Zn3CdS4 (P3m1): setting the maximum zone-centre phonon frequency without LO shift by varying the biaxial strain in the (10-10) plane

For Zn3CdS4 (P3m1), the biaxial strain in the (10-10) plane is sought at which the maximum zone-centre phonon frequency without LO shift comes to 315.8 cm⁻¹ (within 0.7 cm⁻¹). Calculations with PBE in the unnamed plane-wave code were used for this. Apart from -0.75, 0, +0.75 and +1.5 %, no settings are accessible to the runs.

At 0 %, a value of 325.5 cm⁻¹ is obtained. The value is above the target. Since a single run does not show which way to go, a second one was made at +0.75 %, giving 320.8 cm⁻¹. The linear estimate based on the last two points is about +1.55 %. Since +1.5 % is the nearest setting that can be used, it was run next and yields 315.9 cm⁻¹. This falls within the tolerance, so the search is complete after three runs.